### Screening films that contain carbon for a chosen electron affinity

Among 9 films that contain carbon, we seek one whose electron affinity is 2.3 eV, to within 0.1 eV. Each candidate is calculated in turn with PBEsol, using Quantum ESPRESSO. Earlier work has established the band gap of all candidates. The values are as follows.

| candidate | crystal structure | film | band gap (eV) |
|---|---|---|---|
| Si5Ge4C(11-20) | R3m | 3.8 Å | 0.6 |
| ZrSiC2(11-20) | P6_3mc | 6.6 Å | 0.7 |
| BaCSNCl(010) | P2_1/m | 4.6 Å | 4.2 |
| SiC3(11-20) | R3m | 5.6 Å | 0.4 |
| SnGeSiC(11-20) | P3m1 | 3.7 Å | 0.7 |
| K3Ca3Se2C3O7F3(11-20) | – | 8 Å, Se at the surface | 2.9 |
| Si3GeC2(100) | Imm2 | 6.2 Å | 0.4 |
| Y2SeC(11-20) | – | 7 Å, Se at the surface | 0.7 |
| ScAlTeC(11-20) | R3m | 7.6 Å | 0.7 |

For films that contain carbon, earlier results indicate that the electron affinity is mostly smaller where the band gap is larger. The choice of candidate is guided accordingly. We begin with Y2SeC(11-20), for which the calculation gives 2.6 eV. This is too high, so a crystal with a larger band gap is taken next: K3Ca3Se2C3O7F3(11-20), with a band gap of 2.9 eV. It gives 2.2 eV. The result matches the target of 2.3 eV within the tolerance, so this is the crystal we were looking for.